# The density of crystals that contain oxygen: locating a crystal with a wanted value

The question is which of 11 crystals that contain oxygen has a density of 7.828 g/cm³, within 0.100 g/cm³. It is answered by calculating the density of the candidates one by one, with PBEsol in the unnamed code.

For all candidates, the mean atomic mass is known in advance. It is given in the table below.

| candidate | mean atomic mass (u) |
|---|---|
| Ca2ZnO3 (P-3m1) | 32.26 |
| Sr2HfRuO6 (I4/m) | 55.08 |
| NaNbO3 (C2/c) | 32.78 |
| Ga2GeO5 (C2/c) | 36.51 |
| La3Ti2FeO9 (P4/mmm) | 47.49 |
| Sr2ScNbO6 (Fm-3m) | 40.91 |
| Y2Si2O7 (P2_1/m) | 31.45 |
| Si3GeO8 (Cmmm) | 23.74 |
| BaTiO3 (R3m) | 46.64 |
| Ta3NbGa4O16 (I-42m) | 48.78 |
| AlFeBi2O6 (Fm-3m) | 59.68 |

From earlier results it is known that, for crystals that contain oxygen, the density is mostly higher when the mean atomic mass is higher. This rule, which is limited to crystals that contain oxygen, is followed here.

1. The calculation is first made for Ga2GeO5, giving 5.463 g/cm³.
2. The value is too low. The next candidate is therefore AlFeBi2O6, whose mean atomic mass of 59.68 u is higher, and 9.360 g/cm³ is found for it.
3. The next candidate is chosen with a straight line through the last two results, which meets the target at a mean atomic mass of about 50.57 u. This is closest to Ta3NbGa4O16 (48.78 u), which gives 6.652 g/cm³.
4. A linear estimate from the last two results gives a mean atomic mass of about 53.51 u for the target. Among those left, Sr2HfRuO6 is nearest with 55.08 u. It gives 7.208 g/cm³.

Here a search is seen to end without a result. The guiding rule and the values obtained so far suggest that the wanted mean atomic mass lies between 55.08 u and 59.68 u. However, no remaining candidate has a mean atomic mass in this window, so no further run is made. The closest value, 7.208 g/cm³, belongs to Sr2HfRuO6.